**Control of mean nearest-neighbour distance in TiRh2W (P4/mmm) by biaxial strain in the (001) plane**

This study identifies, by calculation, the biaxial strain in the (001) plane required for the mean nearest-neighbour distance of TiRh2W (P4/mmm) to equal 2.7174 Å within 0.0009 Å. All runs use CHGNet 0.3.0 as implemented in the chgnet package. The settings considered here are limited to -0.8, 0, +0.8 and +1.6 %.

The first calculation, at 0 %, gives 2.7277 Å.

The value so far is above the target. To establish the direction of change, a second run is made at +1.6 %, returning 2.7178 Å. The result agrees with 2.7174 Å to within the tolerance, so the search ends here, after two runs in total.